On the dependence of the volume per atom of Sr3In (Fm-3m) on share of Sr replaced by La

The question taken up next concerns Sr3In (Fm-3m): which share of Sr replaced by La gives it a volume per atom of 35.0 Å³, to within 0.4 Å³? It is settled by calculations with PBE in Quantum ESPRESSO. Calculations are available at 0, 33.3, 66.7 and 100 % and at no other settings.

At 33.3 %, the starting point, the result is 38.3 Å³. Too high as it stands, the result leaves open which direction to take, so a second calculation follows at 66.7 %. It yields 35.0 Å³. That is close enough to the target of 35.0 Å³, so no further run is needed.